This search targets a mean nearest-neighbour distance of 3.19 Å (within 0.05 Å) among 14 crystals with the rock-salt structure. I calculate candidates one by one with r2SCAN in the unnamed plane-wave code.

I use the known mean atomic mass of the candidates, given below, to guide the search.

```
candidate  mean atomic mass (u)
LaSb                        130
NdTe                        136
LaAs                        107
TaSi                        105
KH                           20
NaSb                         72
CrN                          33
VC                           31
ScAs                         60
LaTe                        133
MoN                          55
InAs                         95
ScS                          39
GeSe                         76
```

For crystals with the rock-salt structure, earlier results indicate that the mean nearest-neighbour distance is mostly larger where the mean atomic mass is higher. This guides my choice. KH is calculated first and gives 2.83 Å. The value lies below the target, so I select MoN, with a higher mean atomic mass of 55 u. I find 2.16 Å. MoN does not follow the rule of thumb, indicating that factors other than the mean atomic mass also count. With the result below the target, I move to NdTe, whose mean atomic mass of 136 u is higher. The calculation gives 3.22 Å. I therefore take this crystal as the one I was looking for, since its result meets the target within the tolerance. In total I made three runs.